### Finding the biaxial strain in the (10-10) plane that gives Li4GaAu2Pb (R3m) the volume per atom we want

We want the biaxial strain in the (10-10) plane at which the volume per atom of Li4GaAu2Pb (R3m) reaches 16.88 Å³, within 0.02 Å³, and we find it with PBE calculations in VASP. We can only run calculations at -3, -2, -1 and 0 %, so those are the settings we have to work with.

Running first at 0 %, we get 17.06 Å³. Right now we are too high. Here the physics helps: stretching a crystal usually gives it more volume. That points us to -2 %, which gives 16.72 Å³. A straight line through our last two results says about -1.1 %. We pick -1 %, the setting nearest to it, and get 16.88 Å³. That falls inside the tolerance around the target, and we are done after three runs.